Which of 9 crystals of space group I-43d has a volume per atom of 15.198 Å³, within 0.400 Å³? We calculate the volume per atom with r2SCAN in GPAW, one candidate at a time.

We know the mean atomic mass of all candidates in advance, as the table below shows.

```
candidate  mean atomic mass (u)
Al                        26.98
La4Rh3                   123.48
Y2C3                      42.77
Zn                        65.38
Hf3As4                   119.31
Hf3P4                     94.20
In                       114.82
Ga                        69.72
Ge3As4                    73.94
```

Within crystals of space group I-43d, a crystal with a higher mean atomic mass mostly also has a larger volume per atom, according to earlier results. The choice of the next candidate rests on this.

We begin with La4Rh3, which gives 26.126 Å³.

The value lies above the target. We therefore choose Y2C3, with a lower mean atomic mass of 42.77 u, and obtain 13.977 Å³.

This result is too low, so we turn to a crystal with a higher mean atomic mass: Zn, whose mean atomic mass is 65.38 u. It gives 15.339 Å³.

The result meets the target of 15.198 Å³, so this crystal is the one sought.